Here the question is at what biaxial strain in the (0001) plane the in-plane stress of WMoSeS3 (P3m1) comes to 4.4 GPa within 0.8 GPa, and it is answered by PBE+D3(BJ) calculations run in GPAW 26.7.0. Only the settings -3, -1.5, +1.5 and +3 % were accessible in the calculations.

The search begins at +3 %, where the result is 7.4 GPa.

It is known that more stretching needs more tensile stress. With the current value too high, +1.5 % is chosen next and yields 3.9 GPa. With this value inside the tolerance, the search is complete.